Among 9 crystals that contain zirconium, one with a minimum direct gap of 2.4 eV is sought. The tolerance is 0.1 eV. Calculations run one by one with FLEUR and LDA. Relaxation of the structures was done separately, with rev-vdW-DF2. For each candidate, the mean atomic mass is known in advance:

```
candidate	mean atomic mass (u)
ZrSeS (P-3m1)	67.42
ZrSn2S6 (P-3m1)	57.89
ZrSnSe2S2 (P3m1)	72.00
ZrHfSeS3 (P3m1)	74.14
ZrGeCl6 (P-31m)	47.07
PbZrO3 (P4mm)	69.28
ZrSnCl6 (P-31m)	52.83
ZrPbCO (P3m1)	81.61
ZrSeS (P3m1)	67.42
```

For crystals that contain zirconium, the mean atomic mass and the minimum direct gap tend to move in opposite directions. A higher mean atomic mass usually means a smaller minimum direct gap. The search uses this pattern.

Candidate one is ZrSn2S6. The calculated value is 1.3 eV.

The result falls short. Next comes ZrGeCl6, with a lower mean atomic mass of 47.07 u. The calculation gives 2.4 eV.

This is the crystal sought. The search stops after two runs.